The task is to find, among 12 crystals that contain zirconium, one with a formation energy of -0.68 eV/atom, give or take 0.06 eV/atom. Each candidate is calculated in turn with PET-MAD-S 1.6 in UPET. Each candidate's mean nearest-neighbour distance is already known from past calculations. The table gathers them in one place.

```
candidate    structure  mean nearest-neighbour distance (Å)
Zr4Hf4C3N5          Cm                                2.276
Zr3HfSi2Ge2         Pm                                2.627
Zr2SiN4          I-42d                                1.841
ZrTa3Nb2Sn2       Pmm2                                2.734
Zr2HfN2           P2/m                                2.284
Zr3CN2          I4/mmm                                2.295
Zr3WSi4             Pm                                2.540
ZrGe              Cmcm                                2.705
ZrSnTe4          P-4m2                                2.924
MgZr2TiBi2        Immm                                2.972
Zr2TaNbN4        P-6m2                                2.230
Zr2NbMo2C5      I4/mmm                                2.210
```

In earlier results for crystals that contain zirconium, those with a larger mean nearest-neighbour distance mostly had a higher formation energy. This rule shapes which candidate comes next.

Starting with ZrSnTe4, we get -0.38 eV/atom.

The result is too high. The next pick is ZrTa3Nb2Sn2, with a smaller mean nearest-neighbour distance of 2.734 Å. It returns -0.16 eV/atom.

Against expectation, the result for ZrTa3Nb2Sn2 drifts away from the target. So the mean nearest-neighbour distance is only part of the picture. The search carries on. To bring the value down, the next choice has a smaller mean nearest-neighbour distance: Zr3WSi4, at 2.540 Å, giving -0.71 eV/atom.

This crystal is the one the search was looking for.